**Adjusting the share of Ge replaced by Sn to obtain a given transverse speed of sound in Si3Ge (R3m)**

At which share of Ge replaced by Sn does the transverse speed of sound of Si3Ge (R3m) come to 3.57 km/s, within 0.06 km/s? I answered this with calculations using PET-OMat-S in UPET 0.3.1. Only 0, 33.3, 66.7 and 100 % can be used as settings.

At 100 %, the first calculation yields 3.40 km/s. The value from the first run, taken at an end of the range, was too low. The settings left to try all lie on the same side of it. Of these, 33.3 % is next, with a result of 3.97 km/s. Drawing a straight line through the two most recent results puts the target at roughly 80 %. The nearest setting I can use is 66.7 %. It gives 3.69 km/s. The search ends without a setting inside the tolerance. Settings 66.7 % and 100 % are neighbours and bracket the target of 3.57 km/s, yet both miss it. I report 66.7 % as the closest, giving 3.69 km/s, and a linear interpolation between 66.7 % and 100 % places the target at roughly 80 %.